## Tuning the band gap of Si3SnO8 (Cmmm) by strain along [100] under uniaxial stress

Using CP2K with PBEsol, we searched for the strain along [100] under uniaxial stress that brought the band gap of Si3SnO8 (Cmmm) to 2.827 eV, within a tolerance of 0.008 eV. Only the settings -1.2, 0, +1.2 and +2.4 % were available for the calculations.

The first run, at 0 %, gave 2.884 eV. The result exceeded the target. Since one run could not indicate the direction, a further run followed at +2.4 %, which gave 2.775 eV.

A straight line through the last two runs reached the target at about +1.3 %. The nearest available setting, +1.2 %, gave 2.830 eV. The target of 2.827 eV was thus met within the tolerance, and no further runs were made.